Among 13 crystals of space group R3c, I looked for one with a Young's modulus of 260.6 GPa within 9.0 GPa, calculating the Young's modulus with MACE-MPA-0 in MACE for one candidate at a time. The following table gives the previously calculated formation energy for each candidate.

```
candidate  formation energy (eV/atom)
ScGaO3                        −2.8042
AlGaO3                        −2.5764
TiIrO3                        −1.8677
AlBiSe3                       −0.4992
Ag3AsO3                       −0.6341
ScAlO3                        −3.3896
MgHfO3                        −3.3440
AlInS3                        −0.7358
GaInO3                        −1.8336
AlInC3N6                      −0.2838
Ag3PO3                        −0.9192
CuGeSe3                       −0.0531
InBiC3N6                       0.0317
```

Among crystals of space group R3c, a higher formation energy has in earlier calculations mostly gone together with a lower Young's modulus, and I relied on this to choose the next candidate.

The first candidate was Ag3PO3, for which I obtained a Young's modulus of 41.6 GPa. This is too low, so I turned to a crystal with a lower formation energy: ScAlO3, whose formation energy is −3.3896 eV/atom. It gave 259.0 GPa. This matches the target of 260.6 GPa within the tolerance, so the search ended here after two runs.